# Reaching a target minimum direct gap in AlInCu2O4 (P-3m1) by adjusting the thickness of a film with (10-10) faces

This section asks what thickness of a film with (10-10) faces brings the minimum direct gap of AlInCu2O4 (P-3m1) to 1.216 eV. A tolerance of 0.020 eV applies, and the calculations use PBEsol in VASP 6.6.1. Runs can be carried out at 5.3, 8, 10.6 and 13.3 Å, and at no other setting.

A first run at 10.6 Å gives 0.910 eV.

The result lies below the target. A single run gives no direction, so the next run is at 5.3 Å. This yields 1.208 eV.

With this value the target is reached within the tolerance. The search is complete.